Finding the biaxial strain in the (001) plane that gives NiF2 (rutile) a chosen volume per atom

This search looks for the biaxial strain in the (001) plane that gives NiF2 (rutile) a volume per atom of 11.68 Å³, to within 0.03 Å³. Each run is a PET-OMat-S calculation in UPET 0.3.1. Calculations are available only at -2.4, -1.2, 0, +1.2 and +2.4 %.

At 0 %, the first result is 11.51 Å³. The last result was too low. In general, stretching a crystal usually gives it more volume. This led to +1.2 % as the next setting, with a result of 11.68 Å³. This is close enough to the target. The search took two runs in all.